### Tuning the density of GaIn2Sb3 (P3m1) by biaxial strain in the (0001) plane

Goal: find the biaxial strain in the (0001) plane that brings the density of GaIn2Sb3 (P3m1) to 5.41 g/cm³, give or take 0.01 g/cm³. Method: PBEsol, code: VASP. Only 0, +1, +2 and +3 % are available as settings for a run.

The first run, at 0 %, gives 5.64 g/cm³. The current result is too high. It helps to recall that stretching a crystal usually lowers its density. Following that, we moved to +1 %, with a result of 5.56 g/cm³. A linear estimate from the last two runs points to about +2.9 %. We run at the closest available setting, +3 %, and get 5.41 g/cm³. The result lies within the tolerance, and we stop the search at this point.